**The band gap of crystals that contain gallium and a search for a target value**

The task is to find, among 10 crystals that contain gallium, a crystal whose band gap is 1.47 eV to within 0.10 eV. I run WC calculations in FLEUR for one candidate after another. All structures come from an earlier relaxation with PBE.

As a guide, here is the known mean atomic mass of each candidate.

```
candidate	mean atomic mass (u)
AlGaO3 (R32)	28.94
Cr3Ga2Fe3C2 (P-4m2)	48.70
GaCuSi (P4/nmm)	53.78
YAl2GaN4 (P3m1)	33.58
Mn2GaTlCo4 (R-3m)	77.46
Al2GaP3 (P3m1)	36.10
Ga2SbP (P-4m2)	73.05
ScAl2GaO6 (P-3m1)	26.46
Ga3AlN4 (P3m1)	36.52
Al2GaAs2P (Imm2)	50.75
```

For crystals that contain gallium, earlier results suggest that the band gap is mostly smaller where the mean atomic mass is higher. I let this guide the search.

1. I start with Ga2SbP, whose band gap comes out as 0.00 eV.
2. Too low, so the next candidate should have a lower mean atomic mass. I pick GaCuSi, with 53.78 u, which gives 0.00 eV.
3. That is too low, so I turn to a crystal with a lower mean atomic mass: Al2GaP3, whose mean atomic mass is 36.10 u. It gives 1.47 eV.

I have found a match: Al2GaP3 gives 1.47 eV, which meets the target. This took three runs.